This section follows a search among 10 crystals that contain zinc for a band gap of 1.192 eV, within 0.050 eV, in which the candidates are calculated one at a time with PBEsol in GPAW 26.7.0. The table below gives the mean nearest-neighbour distance of every candidate, taken from earlier calculations.

| candidate | structure | mean nearest-neighbour distance (Å) |
|---|---|---|
| TaZn3 | Cu3Au type | 2.74 |
| CaZn3O4 | Amm2 | 1.98 |
| ZnHgSiSe2S2 | C2 | 2.29 |
| MgZn2CdSe3S | Cm | 2.42 |
| Zn3CdSe4 | P-43m | 2.47 |
| Mg2Zn2TeS3 | Amm2 | 2.41 |
| MgZnAgSi | F-43m | 2.77 |
| Zn2CdTeS2 | P3m1 | 2.43 |
| Zn3HgTe4 | Cm | 2.65 |
| ZnGaCu | Pmmm | 2.48 |

Earlier results for crystals that contain zinc show that those with a larger mean nearest-neighbour distance mostly have a smaller band gap. This guides the choice among the candidates.

We begin with ZnGaCu, for which the calculation gives 0.000 eV. To raise the result, a crystal with a smaller mean nearest-neighbour distance is chosen, namely CaZn3O4 at 1.98 Å, and it yields 1.192 eV. That agrees with 1.192 eV within the tolerance, so this crystal is the one we were looking for.